Question: which of 10 crystals of space group Pm-3m has a volume per atom of 27.8 Å³, within 1.0 Å³? Volume per atom was calculated one candidate at a time with PBE in the unnamed plane-wave code. Known beforehand for each candidate is its mean atomic mass:

```
candidate  mean atomic mass (u)
ZnSe7                     77.27
Ti2B3                     25.63
Mo3P4                     58.82
WC4                       46.38
Ba3N2                     88.00
Be3PdP3                   32.34
GaC4                      23.55
Sr3SnO                    79.51
Ca3Pb2                   106.93
Ba4N                     112.67
```

Earlier results for crystals of space group Pm-3m show that those with a higher mean atomic mass mostly have a larger volume per atom. That guides the choice here.

Starting with Ti2B3, the volume per atom comes out as 12.3 Å³. Since the value is too low, a higher mean atomic mass is needed. Mo3P4, with 58.82 u, gives 16.0 Å³. Too low. Moving to a higher mean atomic mass, I ran Ba3N2 (mean atomic mass 88.00 u) and got 29.8 Å³. From a straight-line estimate the target should lie at a mean atomic mass of about 83.77 u. Next is Sr3SnO (79.51 u), giving 27.7 Å³. This crystal meets the target within the tolerance. Total: four runs.